Finding the right longitudinal speed of sound among crystals that contain lithium

The goal was to find, among 8 crystals that contain lithium, a crystal with a longitudinal speed of sound of 3.517 km/s, give or take 0.070 km/s. Candidates were calculated one by one with PET-MAD-S 1.6 in UPET 0.3.1. The mean atomic mass was already known for every candidate, as the table below lists.

| candidate | mean atomic mass (u) |
|---|---|
| LiPbH3 (cubic perovskite) | 43.43 |
| Li2Zn2SbP (P-4m2) | 49.56 |
| LiScNCl (R3m) | 25.34 |
| LiSbTe2 (P-3m1) | 95.97 |
| Cs2LiBi (Cmcm) | 120.44 |
| LiZnPSe4 (I-4) | 59.88 |
| Li3In (Fm-3m) | 33.91 |
| Na5LiBr2Cl4 (C2) | 35.29 |

This rule held for crystals that contain lithium in earlier results: those with a higher mean atomic mass mostly had a lower longitudinal speed of sound. It shaped the order of the search.

First came Na5LiBr2Cl4, and its longitudinal speed of sound turned out to be 4.205 km/s. The value was too high, pointing to a higher mean atomic mass. The next candidate, Li2Zn2SbP with 49.56 u, gave 4.844 km/s. Contrary to the rule of thumb, Li2Zn2SbP took the value further from the target. The mean atomic mass alone did not decide the outcome, and the search continued. Since the value was above the target, LiSbTe2 was tried next, with a higher mean atomic mass of 95.97 u. The result was 3.053 km/s. The value was too low, pointing to a lower mean atomic mass. The next candidate, LiZnPSe4 with 59.88 u, gave 3.498 km/s. The match was close enough to 3.517 km/s, and the search among the crystals ended with this one.